This search looks for a crystal with a bulk modulus of 207.54 GPa, within 7.00 GPa, among 9 crystals of space group Fm-3m. The bulk modulus is calculated with LDA in Quantum ESPRESSO 7.5, one candidate at a time.

Earlier calculations give the volume per atom for every candidate. They are listed below.

| candidate | volume per atom (Å³) |
|---|---|
| Li3Cd | 16.5 |
| Ca2SiGeO6 | 9.5 |
| Li3Mg | 18.9 |
| BaSrPb2O6 | 15.0 |
| Ba2TaAlO6 | 12.3 |
| Li3Au | 14.1 |
| Ba2TiNbO6 | 12.8 |
| BaSrTi2O6 | 11.9 |
| SrCaTi2O6 | 11.3 |

For crystals of space group Fm-3m, earlier results show a trend. Where the volume per atom is larger, the bulk modulus is mostly lower. The choice of candidates follows this trend. BaSrPb2O6 is calculated first. It gives 131.40 GPa. Since the value is too low, the next crystal needs a smaller volume per atom. Ba2TaAlO6 has a volume per atom of 12.3 Å³. Its calculated value is 191.11 GPa. From the two latest results, a linear estimate puts the target at a volume per atom of 11.6 Å³. The next candidate is SrCaTi2O6, whose volume per atom is 11.3 Å³. The calculation gives 202.70 GPa. This crystal meets the tolerance. The search among candidates is complete.